We look for a band gap of 4.05 eV, within 0.10 eV, among 10 crystals of space group P1, calculating one candidate at a time with PBEsol in GPAW. The structures used here come from an earlier relaxation with PBE, a different method.

Here are the candidates with their known mean atomic mass:

| candidate | mean atomic mass (u) |
|---|---|
| ZrHfTi2S8 | 51.83 |
| Si2GeSnO8 | 31.29 |
| Al5InWO12 | 32.92 |
| Al3GaIn2P2N4 | 41.52 |
| W2MoSi5Ge | 75.19 |
| Li3NbTe4O12 | 40.81 |
| Li3VTe4O12 | 38.71 |
| Mg2WMoH4O10 | 27.36 |
| Li3TaTe4O12 | 45.21 |
| CoCuAs2P2 | 55.71 |

For crystals of space group P1, earlier results suggest that the band gap is mostly smaller when the mean atomic mass is higher. We let this guide the search.

First comes Si2GeSnO8: 2.94 eV. That is too low, so the next crystal should have a lower mean atomic mass: Mg2WMoH4O10, with 27.36 u. It gives 4.06 eV. That is close enough to the target of 4.05 eV, so this crystal is the answer.